Which of the crystals of space group R-3m reaches the wanted elastic constant C11

This search goes through 11 crystals of space group R-3m until one reaches an elastic constant C11 of 300.0 GPa within 10.0 GPa. Calculations use PET-OMat-S in UPET 0.3.1, one candidate at a time.

For each candidate, the mean nearest-neighbour distance is already known from previous calculations:

```json
[
  {"candidate": "TaMo3N4", "mean nearest-neighbour distance (Å)": 2.174},
  {"candidate": "Hf2Ti4C5", "mean nearest-neighbour distance (Å)": 2.127},
  {"candidate": "CoCu", "mean nearest-neighbour distance (Å)": 2.492},
  {"candidate": "Sc7AlN8", "mean nearest-neighbour distance (Å)": 2.227},
  {"candidate": "TaB2", "mean nearest-neighbour distance (Å)": 1.959},
  {"candidate": "PrY", "mean nearest-neighbour distance (Å)": 3.619},
  {"candidate": "Co2Ni3O5", "mean nearest-neighbour distance (Å)": 2.122},
  {"candidate": "Ti2Fe4SnC", "mean nearest-neighbour distance (Å)": 2.160},
  {"candidate": "MgAl4", "mean nearest-neighbour distance (Å)": 2.846},
  {"candidate": "Hf2Ti2CrC5", "mean nearest-neighbour distance (Å)": 2.190},
  {"candidate": "Li4InAuGe2", "mean nearest-neighbour distance (Å)": 2.683}
]
```

Previous results for crystals of space group R-3m show mean nearest-neighbour distance and elastic constant C11 moving in opposite directions in most cases, with a larger mean nearest-neighbour distance usually paired with a lower elastic constant C11. This guides the selection.

The search begins with Sc7AlN8, whose elastic constant C11 is 399.3 GPa.

Too high. The next candidate, Li4InAuGe2, has a larger mean nearest-neighbour distance of 2.683 Å and gives 84.4 GPa.

A linear estimate from the last two results points to a mean nearest-neighbour distance near 2.371 Å. The closest remaining candidate is CoCu, at 2.492 Å, with a result of 305.2 GPa.

It is the crystal that was looked for, found after three runs.